Calculations with PBEsol in VASP are used to locate the biaxial strain in the (10-10) plane at which the density of states near the Fermi level of LiOsO3 (R-3c) equals 0.525 states/eV per atom to within 0.004 states/eV per atom. Runs are available only at -1.5, 0, +1.5 and +3 %.

At +1.5 %, the starting point, the result is 0.551 states/eV per atom. The result is above the target. To learn the direction, a run at +3 % follows, which gives 0.582 states/eV per atom.

A straight line through the last two runs reaches the target at about +0.2 %. The nearest available setting, 0 %, gives 0.523 states/eV per atom. The search is complete after three runs, since this value is within the tolerance.

The runs described above are summarized below in chronological order.

```
strain (%)  DOS within 0.2 eV of the Fermi level (states/eV per atom)
1.5                                                             0.551
3                                                               0.582
0                                                               0.523
```